**Si5Ge3 (Amm2): solving for the share of Ge replaced by Sn that yields a given Young's modulus**

We want to find the share of Ge replaced by Sn at which Si5Ge3 (Amm2) has a Young's modulus of 112.83 GPa, give or take 2.00 GPa. The runs use PET-OMat-S in UPET. Only the following settings are available for runs: 0, 33.3, 66.7 and 100 %.

Running at 0 % first, we obtain 130.97 GPa. With the first run at the end of the range already too high, every remaining candidate lies on one side. The workflow picks 33.3 % and obtains 113.29 GPa. This is within the tolerance of the target, so the search stops here.